For Ba2SrO3 (Cmcm), we look for the pressure that brings the lattice parameter a to 10.80 Å, allowing a tolerance of 0.02 Å. Each run is a calculation with rigid-ion Morse in LAMMPS. The calculations are limited to a fixed set of settings, namely 0, 1.5, 3, 4.5 and 6 GPa, and no values in between are available.

A first run at 0 GPa yields 11.12 Å.

The value so far is too high. Since pressure usually shortens the lattice parameters, the next setting should lie on the side this indicates, and so we take 1.5 GPa, which gives 11.02 Å.

A linear estimate from the last two runs puts the target at roughly 4.8 GPa. The nearest setting is 4.5 GPa, which gives 10.87 Å.

A straight line through the last two runs reaches the target at about 5.9 GPa. The nearest available setting is 6 GPa, and it gives 10.81 Å.

That lies within the tolerance of the target, so the search ends here.